## Search among crystals of space group I-4 for a prescribed minimum direct gap

From a set of 11 crystals of space group I-4, a crystal with a minimum direct gap of 3.969 eV, within 0.300 eV, is to be found by successive HSEsol calculations with VASP. The crystal structures were not relaxed in these calculations but taken from a prior relaxation with r2SCAN.

For every candidate, the mean atomic mass is already available and is listed below.

```
candidate,mean atomic mass (u)
LiSiBO4,15.69
LuYV2O8,41.15
YV2AlO8,28.81
LiGeBO4,22.05
Cu2ZnSnSe4,78.38
Si4Ge5Sn,59.42
Sc2CdTe4,101.82
YV2InO8,36.13
YV2GaO8,32.38
YScV2O8,30.31
GaIn4As5,90.36
```

The choice of candidates is guided by earlier results for crystals of space group I-4, in which those with a higher mean atomic mass mostly show a smaller minimum direct gap.

LiSiBO4 is calculated first and gives 9.002 eV. The value exceeds the target, so a candidate with a higher mean atomic mass is chosen. For Cu2ZnSnSe4 (78.38 u), 0.707 eV is obtained. A straight line through the last two results places the target at a mean atomic mass of about 53.73 u. Of the remaining candidates, Si4Ge5Sn (59.42 u) lies closest and gives 1.761 eV. The target is estimated at a mean atomic mass of about 19.70 u by a straight line through the last two points, and LiGeBO4, with 22.05 u, is the closest remaining choice. It gives 6.988 eV. A linear estimate from the last two results puts the target near a mean atomic mass of 43.63 u. The nearest remaining candidate, LuYV2O8, with 41.15 u, yields 4.218 eV. This result is within the tolerance, so this crystal was identified as the one sought.